The aim here is a volume per atom of 29.11 Å³ for InSe (R3m), accurate to 0.03 Å³, and the setting to vary is the biaxial strain in the (0001) plane. All runs use PBE+D3(BJ) in the unnamed code. It is worth stating the constraint explicitly: the only settings available for runs are -0.5, 0, +0.5 and +1 %.

We begin at 0 % and obtain 29.30 Å³. The value so far is too high. Since stretching a crystal usually gives it more volume, the next setting should lie on the side this indicates, and so we take −0.5 %, which gives 29.12 Å³. The result is close enough to the target of 29.11 Å³, and no further runs are needed.